Using CHGNet 0.3.0 in the chgnet package, I searched for the strain along [010] under uniaxial stress that gives TaNb7N8 (Pmm2) a mean nearest-neighbour distance of 2.227 Å, within 0.001 Å. The available settings are 0, +1.5, +3 and +4.5 %, and I have no runs between them.

At 0 %, the first result is 2.210 Å. Because stretching a crystal usually moves its atoms apart and the current value is too low, the next setting to try is +1.5 %. It gives 2.216 Å. Drawing a straight line through the last two results, I expect the target at about +4.2 %. At +4.5 %, the nearest setting, I get 2.227 Å. It meets the target of 2.227 Å within the tolerance, so I made no further runs.

All runs mentioned so far are summarized below, in the order they were done.

| strain (%) | mean nearest-neighbour distance (Å) |
|---|---|
| 0 | 2.210 |
| 1.5 | 2.216 |
| 4.5 | 2.227 |